The question addressed here is at which biaxial strain in the (0001) plane the phonon-limited hole mobility at 300 K normal to the strained plane of WSe2 (P6_3/mmc) reaches 363 cm²/(V s), within 4 cm²/(V s). It is answered by r2SCAN+D3(BJ) calculations in VASP. For the mobility, the bands were fitted to HSE06 in VASP, and the electron–phonon couplings come from a GGA in Quantum ESPRESSO. The set of settings at which runs are possible is limited to 0, +0.75, +1.5 and +2.25 %.

The first run, at 0 %, gives 326 cm²/(V s).

The search began at an extreme of the available settings. The value obtained there was too low, which leaves only settings on one side. Of these, +1.5 % is taken next and gives 385 cm²/(V s).

A straight line through the last two runs reaches the target at about +0.94 %. The nearest available setting, +0.75 %, gives 366 cm²/(V s).

With this result inside the tolerance, the search ends.